# Biaxial strain in the (001) plane required for a target mean nearest-neighbour distance in BaCuB2O5 (C2)

Task: find the biaxial strain in the (001) plane at which the mean nearest-neighbour distance of BaCuB2O5 (C2) reaches 1.5869 Å, within 0.0005 Å. Calculations with PBE in VASP 6.6.1 answer this. Runs are possible only at 0, +1.5, +3 and +4.5 %.

Run 1 is at +1.5 %: 1.5896 Å.
Stretching a crystal usually moves its atoms apart. As the value is too high, 0 % is the next setting to try. It gives 1.5868 Å.
This is close enough to 1.5869 Å. The search is complete.
Between the runs, interpolation gives about +0.05 % for exactly 1.5869 Å.